The search is for a crystal among 17 crystals of space group Pmmm whose density of states near the Fermi level is 0.417 states/eV per atom, within 0.030 states/eV per atom. Candidates are calculated one at a time with LDA (VWN) in FLEUR. The geometries come from an earlier relaxation with PBEsol. The candidates and their known mean atomic masses are as follows.

| candidate | mean atomic mass (u) |
|---|---|
| Al4NiCu2Ag | 50.2 |
| Co2NiPt | 92.9 |
| ZrTi2PdSi4 | 50.7 |
| TaCoAgRu | 112.2 |
| TaCoIrRu | 133.3 |
| ZrNbSi2 | 60.1 |
| TiVGe2 | 61.0 |
| Mn2NiPt | 90.9 |
| LiLaGeP2 | 56.1 |
| TiTaAl2 | 70.7 |
| FeCoNiPd | 70.0 |
| ZrTi2VSi4 | 43.8 |
| NbMoB4 | 38.7 |
| TaCoRhRu | 111.0 |
| FeNiPdPt | 104.0 |
| CoAgPtRu | 115.7 |
| ZrTi2MoSi4 | 49.4 |

Previous results for crystals of space group Pmmm show mean atomic mass and density of states near the Fermi level rising mostly together, those with a higher mean atomic mass having a higher density of states near the Fermi level. This guides the selection.

ZrNbSi2 is taken first, with a result of 0.575 states/eV per atom. Too high a result calls for a lower mean atomic mass. The choice falls on ZrTi2VSi4, whose mean atomic mass is 43.8 u, and it gives 0.658 states/eV per atom. With ZrTi2VSi4, the value moved away from the target instead of toward it. Evidently the mean atomic mass is not the only factor, and the search goes on. Since the value is too high, NbMoB4 is chosen next for its lower mean atomic mass of 38.7 u. It yields 0.405 states/eV per atom. With this result the search is complete after three runs, and this crystal is the one sought.